The question here is at which pressure the volume per atom of ZnO (wurtzite) reaches 11.12 Å³, to within 0.09 Å³. We answer it with PBEsol calculations in the unnamed plane-wave code. The calculations can only be run at the following settings: -2, -1, 0, 0.9, 2.1, 9, 15, 22.5 and 30 GPa.

A first run at 15 GPa returns 10.81 Å³.
The result so far is too low. Since pressure lowers the volume per atom, the next setting should lie on the side that corrects this, so we ran 0 GPa, which gave 11.78 Å³.
From a linear estimate based on the last two runs, about 10.21 GPa should reach the target. The closest setting available is 9 GPa, giving 11.15 Å³.
This meets the target within the tolerance, and the search stops here. All together, three runs were made.

For reference, all of these runs are collected in the following table, in the order they were carried out.

\begin{tabular}{lr}
\hline
pressure (GPa) & volume per atom (Å³) \\
\hline
15 & 10.81 \\
0 & 11.78 \\
9 & 11.15 \\
\hline
\end{tabular}